Selection of crystals of space group Cmm2 that contain selenium by effective hole mass

Which of 9 crystals of space group Cmm2 that contain selenium has an effective hole mass of 1.09 mₑ, within a tolerance of 0.02 mₑ? To answer this, the effective hole mass is computed for each candidate in turn with PBEsol in VASP 6.6.1. For each candidate the minimum direct gap is known from prior calculations, as set out below.

| candidate | minimum direct gap (eV) |
|---|---|
| Zn3CdSe2S2 | 1.2 |
| NbCu3Se2S2 | 1.9 |
| Li3TaTe2Se2 | 2.3 |
| ZnCd3Se2S2 | 0.8 |
| Zn3PbSe2S2 | 1.5 |
| TaAg3Te2Se2 | 1.8 |
| MgZn3Se2S2 | 1.7 |
| Mg3Zn3Cd2Se8 | 1.4 |
| TaAu3Te2Se2 | 1.1 |

The choice of candidates rests on earlier findings for crystals of space group Cmm2 that contain selenium, according to which their minimum direct gaps and effective hole masses mostly increase together. For Mg3Zn3Cd2Se8, the first candidate, the effective hole mass is found to be 0.32 mₑ. As the result is too low, Li3TaTe2Se2 is chosen next, its minimum direct gap of 2.3 eV being larger. It produces 1.10 mₑ. This crystal thus satisfies the condition of the search, which ends here.